# Which strain along [0001] under uniaxial stress gives the wanted volume per atom for Ga2SbAs (R3m)

Target: a volume per atom of 26.743 Å³ for Ga2SbAs (R3m), within 0.010 Å³. I vary the strain along [0001] under uniaxial stress and calculate with CHGNet 0.3.0, using the chgnet package. The available settings are 0, +1.5, +3 and +4.5 %, and nothing in between.

At +3 % the result is 26.806 Å³. So far the result is too high. I know that stretching a crystal usually gives it more volume. That points to +1.5 %, and there I got 26.743 Å³. That is within the tolerance, so I stop here.